Using LAK in VASP, we look for the biaxial strain in the (001) plane at which SiO2 (rutile) reaches a volume per atom of 8.04 Å³, allowing a deviation of 0.01 Å³. It is worth keeping in mind that the runs are limited to a fixed set of settings, namely 0, +0.8, +1.6 and +2.4 %.

Our first run is at 0 %. It gives 7.85 Å³.

Our current result is too low. We know from physics that stretching a crystal usually gives it more volume. This points to +1.6 % as the next setting, and the calculation gives 8.04 Å³.

This is within the tolerance of the target, so the search ends here.